Goal for Ba2SnO4 (I4/mmm): find the biaxial strain in the (001) plane at which its static permittivity reaches 18.96, within 0.20. We calculate this with PBEsol in the unnamed plane-wave code. The available settings are limited to -1.6, -0.8, 0, +0.8 and +1.6 %, and the answer must be sought among these.

First run at +1.6 %: 22.84. Since the first run already used an extreme setting and its value was too high, the search can only move one way. +0.8 % is next and gives 21.23.

A straight line through the last two runs hits the target at about −0.33 %. The nearest available setting is 0 %, which gives 20.00. Drawing a straight line through the last two points puts the target near −0.68 %. So next is −0.8 %: 19.05. Close enough to 18.96, so we're done.